Goal: among 12 crystals that contain aluminium, one with a density of 5.07 g/cm³, within 0.20 g/cm³. The density is calculated per candidate with PET-OMAD-S in UPET 0.3.1.

The mean atomic mass of every candidate is already known and is listed below.

<table>
<tr><th>candidate</th><th>structure</th><th>mean atomic mass (u)</th></tr>
<tr><td>GaAlN2</td><td>C2/m</td><td>31.18</td></tr>
<tr><td>Al4Ga4SbAs7</td><td>Pm</td><td>64.56</td></tr>
<tr><td>ScAl2Sb3</td><td>P-6m2</td><td>77.37</td></tr>
<tr><td>Sc2AlInN4</td><td>P4/mmm</td><td>35.97</td></tr>
<tr><td>Zr3HfAlN3</td><td>P-6m2</td><td>65.15</td></tr>
<tr><td>TiNbAl2Ru4</td><td>P4/mmm</td><td>74.88</td></tr>
<tr><td>Y2Sc3Al3InN9</td><td>P31m</td><td>35.25</td></tr>
<tr><td>Sc2Al3InN6</td><td>Cm</td><td>30.81</td></tr>
<tr><td>Sc2Ta2AlGa3Si4</td><td>C2</td><td>66.69</td></tr>
<tr><td>Al3Ga2InN6</td><td>Cm</td><td>34.94</td></tr>
<tr><td>TaAlCo2</td><td>P4/mmm</td><td>81.45</td></tr>
<tr><td>Al3In2As2P3</td><td>R3m</td><td>55.34</td></tr>
</table>

The search is guided by earlier results for crystals that contain aluminium: where the mean atomic mass is higher, the density is mostly higher too. The search begins with GaAlN2, which gives 5.84 g/cm³. Since the value is above the target, the next choice is Sc2Al3InN6, whose mean atomic mass is lower at 30.81 u. The result is 5.08 g/cm³. This crystal meets the target of 5.07 g/cm³, and the search stops here.